# Finding a crystal with a chosen transverse speed of sound among crystals that contain indium

Which of 13 crystals that contain indium has a transverse speed of sound of 3.5 km/s, within 0.1 km/s? To find out, we calculate the transverse speed of sound of one candidate after another with PET-OMAD-S in UPET 0.3.1.

The following table lists the mean nearest-neighbour distance of each candidate, taken from earlier calculations.

```
candidate	structure	mean nearest-neighbour distance (Å)
Al3InP4	Pm	2.38
AlInB3N5	Cm	1.66
GaIn2As2P	P3m1	2.49
Al2In2SbAs2P	Amm2	2.50
Sc3InB	Pm-3m	2.51
AlInCu2Te4	I-4	2.60
In3Sb2P	Imm2	2.64
CsInS2	R-3m	2.85
Al2InSb3	Imm2	2.69
InAuSn	Amm2	2.84
AlGaIn4As2P4	Cm	2.45
Ga3InBi2SbP	Cm	2.55
Ca2GaIn	Amm2	3.01
```

For crystals that contain indium, previous results indicate that the transverse speed of sound is mostly lower where the mean nearest-neighbour distance is larger. This trend is used to choose candidates. A first calculation, for AlInCu2Te4, yields 1.9 km/s. This is too low, so a crystal with a smaller mean nearest-neighbour distance is next: Al3InP4, whose mean nearest-neighbour distance is 2.38 Å. It gives 3.5 km/s. This crystal therefore meets the requirement, which completes the search.